**How to find the pressure that gives Al10WMo (P312) a wanted density**

Here we search for the pressure that gives Al10WMo (P312) a density of 5.08 g/cm³, with a tolerance of 0.03 g/cm³, by running PBE calculations in GPAW 26.7.0. Runs are available at 0, 4, 8 and 16 GPa and at no other settings.

The first run, at 0 GPa, gives 4.91 g/cm³.

A value that is too low can be corrected with some basic physics: pressure raises the density. So we move to 8 GPa. This gives 5.20 g/cm³.

A straight line through the last two runs reaches the target at about 4.7 GPa. The nearest available setting is 4 GPa, which gives 5.06 g/cm³.

This lies within the tolerance, so we are done.